**Density of states near the Fermi level among crystals of space group Fmmm that contain tungsten**

The question: which of 10 crystals of space group Fmmm that contain tungsten has a density of states near the Fermi level of 0.719 states/eV per atom, within 0.010 states/eV per atom? The density of states near the Fermi level is calculated with PBE in Quantum ESPRESSO, for one candidate at a time.

From earlier calculations we have the mean nearest-neighbour distance of all candidates. The table lists them.

| candidate | mean nearest-neighbour distance (Å) |
|---|---|
| AgW2 | 2.72 |
| TaW6 | 2.75 |
| TaW2 | 2.75 |
| W5Mo2 | 2.75 |
| W2Mo | 2.74 |
| AgW4 | 2.73 |
| NbW2 | 2.75 |
| ReWB | 2.37 |
| TaW4 | 2.75 |
| TiW2 | 2.74 |

Earlier work on crystals of space group Fmmm that contain tungsten helps here. In those crystals, the density of states near the Fermi level mostly falls as the mean nearest-neighbour distance rises. So we pick candidates accordingly. The first candidate is NbW2. Its density of states near the Fermi level comes out at 0.457 states/eV per atom. A smaller mean nearest-neighbour distance should bring the value up. So we try AgW2, at 2.72 Å. The result is 0.724 states/eV per atom. So this crystal is the one sought. We stop here.